Which of the 15 crystals that contain aluminium has a Debye temperature of 516.6 K, give or take 10.0 K? I checked one candidate at a time with PET-OMAD-S calculations in UPET.

The table below collects the volume per atom of the candidates from earlier calculations.

<table>
<tr><th>candidate</th><th>volume per atom (Å³)</th></tr>
<tr><td>Li4AlAgSn2 (C2/m)</td><td>19.0</td></tr>
<tr><td>AlIn2SbAs2 (P3m1)</td><td>28.3</td></tr>
<tr><td>Al3Ga3InAs7 (Cm)</td><td>23.5</td></tr>
<tr><td>AlPd (P2_13)</td><td>14.2</td></tr>
<tr><td>AlGa4As2P3 (Cm)</td><td>21.2</td></tr>
<tr><td>Ti5NbAl2C4 (P3m1)</td><td>12.5</td></tr>
<tr><td>Hf3Nb2Al3 (P6_3/mcm)</td><td>18.5</td></tr>
<tr><td>Al3NiRhRu (P4mm)</td><td>12.7</td></tr>
<tr><td>Al2B3P4N (Cm)</td><td>15.3</td></tr>
<tr><td>InAlN2 (I-42d)</td><td>12.7</td></tr>
<tr><td>AlIn5As3P3 (Pm)</td><td>25.9</td></tr>
<tr><td>Al2CoRu (P4/mmm)</td><td>12.3</td></tr>
<tr><td>AlIn6Sb7 (I-4m2)</td><td>33.8</td></tr>
<tr><td>Al7As5P2 (R3m)</td><td>22.2</td></tr>
<tr><td>Sc2AlGa (P4/mmm)</td><td>18.4</td></tr>
</table>

For crystals that contain aluminium, previous results suggest that the volume per atom and the Debye temperature mostly move in opposite directions. Candidates with a larger volume per atom should therefore have a lower Debye temperature, and I chose on that basis.

The first candidate was Al7As5P2, and its Debye temperature came out as 395.6 K. With the result too low, Sc2AlGa came next because of its smaller volume per atom (18.4 Å³). It gave 387.6 K. That moved away from the target. So for Sc2AlGa the volume per atom alone doesn't decide it. Since the result was too low, I moved to a crystal with a smaller volume per atom, Al2CoRu (12.3 Å³), and got 570.8 K. A straight line through the last two results puts the target at a volume per atom of about 14.1 Å³. Of the candidates left, AlPd comes nearest (14.2 Å³), and it gave 401.1 K. That is too low, so the next candidate needed a smaller volume per atom: Ti5NbAl2C4, with 12.5 Å³. It gave 692.9 K. That is too high, so the next candidate needed a larger volume per atom: Al3NiRhRu, with 12.7 Å³. It gave 520.6 K. Since this is within the tolerance, this crystal is the answer, found after six runs.